Which of 11 crystals of space group Pm-3m that contain oxygen has a volume per atom of 17.93 Å³ (tolerance 1.00 Å³)? Candidates are evaluated sequentially with PBE in VASP.

The candidates and their known mean atomic mass:

```json
[
  {"candidate": "CaIn3O", "mean atomic mass (u)": 80.1},
  {"candidate": "K3CO", "mean atomic mass (u)": 29.1},
  {"candidate": "Ga3O2", "mean atomic mass (u)": 48.2},
  {"candidate": "MgTi3O4", "mean atomic mass (u)": 29.0},
  {"candidate": "Mg3SiO", "mean atomic mass (u)": 23.4},
  {"candidate": "Ba3ZnO4", "mean atomic mass (u)": 67.7},
  {"candidate": "Mg2Ti3O3", "mean atomic mass (u)": 30.0},
  {"candidate": "Ga4O", "mean atomic mass (u)": 59.0},
  {"candidate": "O", "mean atomic mass (u)": 16.0},
  {"candidate": "Zr3SiO8", "mean atomic mass (u)": 35.8},
  {"candidate": "Pb4O", "mean atomic mass (u)": 169.0}
]
```

Candidates are ordered using a trend found earlier for crystals of space group Pm-3m that contain oxygen, in which a higher mean atomic mass mostly goes with a larger volume per atom. Starting with Pb4O, the volume per atom is 42.81 Å³. This is above the target, so the next candidate has a lower mean atomic mass: CaIn3O, with a mean atomic mass of 80.1 u. It gives 40.10 Å³. Since the result is too high, the next candidate has a lower mean atomic mass. Mg3SiO, with 23.4 u, gives 14.97 Å³. Assuming a straight line through the last two results, the target lies at a mean atomic mass of about 30.1 u. Mg2Ti3O3 (30.0 u) is closest and yields 12.37 Å³. For Mg2Ti3O3, the deviation from the target increased against expectation. Mean atomic mass alone does not determine the outcome. A higher mean atomic mass should raise the result, so we calculate Ga4O, with 59.0 u, and find 17.82 Å³. Ga4O meets the target with 17.82 Å³ (target 17.93 Å³), after five runs.